Which of 8 crystals that contain oxygen has a density of 5.83 g/cm³, within a tolerance of 0.05 g/cm³? To answer this, the density is computed for each candidate in turn with BLYP+D3(BJ) in the unnamed plane-wave code.

The mean atomic mass of each candidate is already known and is listed in the following table.

```
candidate                  mean atomic mass (u)
MgZn2O3 (P-3m1)                           33.84
TiO2 (Pbcn)                               26.62
ZnO (wurtzite)                            40.69
SnO (P4/nmm)                              67.35
Sr3SnO (Pm-3m)                            79.51
MnO (rock salt)                           35.47
HfPbO3 (cubic perovskite)                 86.74
BaZrO3 (cubic perovskite)                 55.31
```

Prior results for crystals that contain oxygen suggest that the density is mostly higher where the mean atomic mass is higher, and the search makes use of this relation.

1. The first calculation concerns HfPbO3 and yields a density of 10.04 g/cm³.
2. The value lies above the target. The next candidate is therefore MgZn2O3, with a lower mean atomic mass of 33.84 u, and its calculation yields 5.80 g/cm³.

This crystal thus satisfies the condition of the search, which ends here.